The target was a maximum zone-centre phonon frequency without LO shift of 735.56 cm⁻¹ for RuCl2O (single layer), with a tolerance of 9.00 cm⁻¹, and the setting to find was the biaxial strain in its plane. All runs used PET-MAD-S 1.6 in UPET. Runs were possible at -1, 0, +1 and +2 % and at no other settings.

I started at 0 %, which gave 852.09 cm⁻¹. Too high, and one point was not enough to know the direction. A second run at +1 % gave 793.02 cm⁻¹.

The last two runs, joined by a straight line, pointed to about +2.0 %. The closest setting I could use was +2 %, and it gave 735.33 cm⁻¹. That matched the target of 735.56 cm⁻¹ within the tolerance, so I stopped.